We want to find the strain along the line at right angles to a shortest lattice vector under uniaxial stress at which BiSbTe3 (single layer) has an ionisation energy of 5.293 eV, give or take 0.005 eV. To do so, we run calculations with HSE06@PBE in GPAW. The atomic positions and cell shapes come from an earlier relaxation with PBEsol, a different method from the one used for the values themselves. The calculations can only be carried out at a fixed set of settings, namely -1.5, -0.75, 0, +0.75 and +1.5 %.

Starting at 0 %, the calculation returns 5.245 eV. Since the result lies below the target and one run says nothing about the trend, a second run follows at +0.75 %. The result is 5.270 eV.

A straight line through the last two runs reaches the target at about +1.44 %. The nearest available setting is +1.5 %, which gives 5.295 eV. The target of 5.293 eV has now been reached closely enough, and the search finishes after three runs.